Search over the share of I replaced by F for NaI (rock salt), target density 3.14 g/cm³, tolerance 0.05 g/cm³. Method PBEsol, program Quantum ESPRESSO. The calculations can be done at 0, 25, 50, 75 and 100 % and at no other settings.

Starting at 0 %, the result is 3.79 g/cm³.

The starting setting was the end of the available range, and its value was too high. The search can move in one direction only. Next: 25 %, giving 3.45 g/cm³.

Straight-line estimate: 48 %. Next run at the nearest available setting, 50 %. Result 3.14 g/cm³.

That meets the target 3.14 g/cm³ within tolerance. Search stopped after three runs.